### Selection by minimum direct gap among crystals of space group I-42m

Among 10 crystals of space group I-42m, one with a minimum direct gap of 5.819 eV, within 0.200 eV, is sought. Candidates are calculated one at a time with HSE06 in VASP. All calculations use structures relaxed earlier with PBEsol.

Each candidate's mean atomic mass is known beforehand and listed below.

| candidate | mean atomic mass (u) |
|---|---|
| CaCu2SnSe4 | 75.2 |
| ZrHf2TiO8 | 52.0 |
| KLaTi2O6 | 37.0 |
| KNa2AsO4 | 28.0 |
| ZrHf2TiSe8 | 94.0 |
| Tl2HgSiTe4 | 143.5 |
| CdCu2SnS4 | 60.8 |
| CdCu2SnSe4 | 84.3 |
| ZrHf2TiS8 | 62.7 |
| KLi2AsO4 | 24.0 |

Among crystals of space group I-42m, those with a higher mean atomic mass have mostly had a smaller minimum direct gap in earlier results, and the choice of candidates follows this.

1. CaCu2SnSe4 comes first and gives 1.401 eV.
2. The result is too low, so KLi2AsO4 follows, with a lower mean atomic mass of 24.0 u. It yields 6.374 eV.
3. The last two results, joined by a straight line, reach the target at a mean atomic mass of about 29.7 u. Of the remaining crystals, KNa2AsO4 with 28.0 u is closest. It gives 5.726 eV.

With the result inside the tolerance of the target, this crystal is the one sought. The search took three runs.